The question here is which biaxial strain in the (001) plane brings the mean nearest-neighbour distance of Ga5InAs3P3 (Cm) to 2.3792 Å, within 0.0010 Å. We answer it with PBEsol calculations in VASP. The choice is limited to the settings that can actually be calculated, namely -2.25, -1.5, -0.75 and 0 %.

At 0 %, the first calculation comes out at 2.4006 Å. The value so far is too high. Since stretching a crystal usually moves its atoms apart, the next setting to try is -1.5 %, which gives 2.3867 Å. A linear estimate from the last two runs points to about -2.31 %. The nearest setting we can use is -2.25 %, and it gives 2.3793 Å. That is close enough, and the search ends.